### Finding the share of Co replaced by Ni at which ZrCo6Si6 (P6/mmm) reaches the wanted formation energy

Goal: the share of Co replaced by Ni at which the formation energy of ZrCo6Si6 (P6/mmm) reaches -0.685 eV/atom, within 0.001 eV/atom. Calculations with PBEsol in VASP 6.6.1 answer this. The available settings are limited to 0, 16.7, 50, 83.3 and 100 %.

Run 1 at 100 % gives -0.666 eV/atom. Since the first run, at an extreme setting, came out too high, settings on only one side are left. Next: 50 %, giving -0.671 eV/atom. The last step moved toward the target without reaching it. At 0 %, further on, the result is -0.693 eV/atom. The last two runs, joined by a straight line, point to about 18 %. The nearest setting available is 16.7 %, which gives -0.685 eV/atom. The result meets the target of -0.685 eV/atom within tolerance, and the search is complete.

Summary of all runs so far, in the order they were made:

<table>
<tr><th>share replaced (%)</th><th>formation energy (eV/atom)</th></tr>
<tr><td>100</td><td>-0.666</td></tr>
<tr><td>50</td><td>-0.671</td></tr>
<tr><td>0</td><td>-0.693</td></tr>
<tr><td>16.7</td><td>-0.685</td></tr>
</table>